This search looks for the share of Sr replaced by La that brings the density of SrCa (CsCl type) to 2.688 g/cm³, within 0.080 g/cm³, using PET-OMAD-S in UPET. Runs are possible only at 0, 25, 50, 75 and 100 %.

At 75 % the result is 3.535 g/cm³. Too high. With one point the direction is unknown, so the next run is at 50 %, giving 3.117 g/cm³.

Following a straight line through the last two runs, about 24 % should hit the target. At 25 %, the nearest setting available, the result is 2.708 g/cm³. Close enough to 2.688 g/cm³, and the search stops here.